The question is which of 16 crystals of space group P-4m2 has an effective electron mass of 0.311 mₑ, within 0.030 mₑ. The effective electron mass is calculated with PBEsol in Quantum ESPRESSO 7.5, one candidate at a time. For each candidate, the band gap is known from earlier work. The table lists them.

| candidate | band gap (eV) |
|---|---|
| ZnCd2HgS4 | 0.6 |
| Al2Ga2Sb3P | 0.4 |
| KLiSnN2 | 0.6 |
| KLiH2Se2 | 2.2 |
| MgZnSe2 | 1.7 |
| MgHgSe2 | 0.5 |
| Be4Te3Se | 1.7 |
| Zr2HfTiO8 | 2.3 |
| KYMgN2 | 1.1 |
| Al3CuP2Se2 | 0.9 |
| Nb2Co2SiGe | 0.9 |
| MgHgS2 | 1.0 |
| Al6AsP5 | 1.3 |
| Al2CS | 0.3 |
| HgPbS2 | 0.4 |
| LaTaO4 | 2.0 |

A rule of thumb from earlier work on crystals of space group P-4m2: where the band gap is larger, the effective electron mass is mostly larger. This guides the choice here.

1. For Al2CS, the first one tried, the effective electron mass is 0.262 mₑ.
2. To bring the value up, the next candidate needs a larger band gap. That is Al2Ga2Sb3P, with 0.4 eV, which gives 0.172 mₑ.
3. The result for Al2Ga2Sb3P moved away from the target. The band gap is a guide here, not the whole story. To bring the value up, the next candidate needs a larger band gap. That is ZnCd2HgS4, with 0.6 eV, which gives 0.086 mₑ.
4. That goes against the rule of thumb: ZnCd2HgS4 is further from the target, so the band gap alone doesn't decide it. We are below the target, so I chose KYMgN2, which has a larger band gap (1.1 eV). The calculation gives 0.324 mₑ.

KYMgN2 gives 0.324 mₑ, which meets the target of 0.311 mₑ, in four runs.